Using PBEsol in VASP 6.6.1, I compute the volume per atom of one candidate after another among 11 crystals that contain platinum until one is at 11.245 Å³ to within 0.300 Å³.

The mean atomic mass is already known for every candidate and is listed below.

| candidate | structure | mean atomic mass (u) |
|---|---|---|
| Co6NiPt | Pmm2 | 75.92 |
| Ni3Pt | R-3m | 92.79 |
| Fe5Co2Ni2Pt | P4/mmm | 70.96 |
| Nb6InPt | Pm-3 | 108.42 |
| Cs2PtSn2S4 | Fmmm | 91.84 |
| Nb2PdPtSi2 | Pmn2_1 | 90.58 |
| AlAgPtRu | P-43m | 107.75 |
| Ti3Pt3Si2Ge | P-62m | 95.29 |
| Pt2SiGe | Pmma | 122.72 |
| Hf4CdPt | C2/m | 170.24 |
| AgPt2BiO4 | I4/mmm | 96.38 |

Among crystals that contain platinum, a higher mean atomic mass has mostly gone with a larger volume per atom in earlier results, so I let that guide the choice. I started with Pt2SiGe and got 15.033 Å³. The result is above the target, so I picked AlAgPtRu, with a lower mean atomic mass of 107.75 u. Result: 14.613 Å³. To bring the value down I chose Ni3Pt, whose mean atomic mass of 92.79 u is lower. Its result is 11.884 Å³. The linear estimate from the last two results is a mean atomic mass of about 89.29 u. The closest remaining candidate is Nb2PdPtSi2, at 90.58 u, which gives 14.884 Å³. The rule of thumb fails for Nb2PdPtSi2: the result moved away from the target. There is more to it than the mean atomic mass. To bring the value down I chose Co6NiPt, whose mean atomic mass of 75.92 u is lower. Its result is 11.074 Å³. Close enough to 11.245 Å³. This is the one.